**Which pressure gives CaMg3H8 (Immm) the wanted lattice parameter a**

This entry records a search over pressure for CaMg3H8 (Immm). The target is a lattice parameter a of 6.2899 Å, within 0.0060 Å, and each run is a MACE-MPA-0 calculation in MACE 0.3.16. The available runs cover 0, 1.5, 3, 4.5 and 6 GPa and nothing in between.

My first calculation is at 6 GPa. It gives 6.2373 Å.

At this point the value was too low, and it is known that pressure usually shortens the lattice parameters. Following that, I tried 3 GPa, which gave 6.2870 Å. That is within the tolerance, so I ended the search here after two runs.